Runs with LDA in VASP 6.6.1 are used to find the pressure that brings the volume per atom of ScZrNi3Ru3 (P-4m2) to 13.10 Å³, within 0.03 Å³. The choice is limited to 0, 2.5, 5 and 7.5 GPa, since runs are possible only there.

The first run, at 5 GPa, gives 13.04 Å³. So far the result is too low, and pressure lowers the volume per atom. The search therefore continues with 2.5 GPa, giving 13.18 Å³. The target of 13.10 Å³ falls between the results for the adjacent settings 2.5 GPa and 5 GPa, and neither is within the tolerance. Interpolation gives about 3.9 GPa. Of the settings available, 5 GPa is closest, with 13.04 Å³.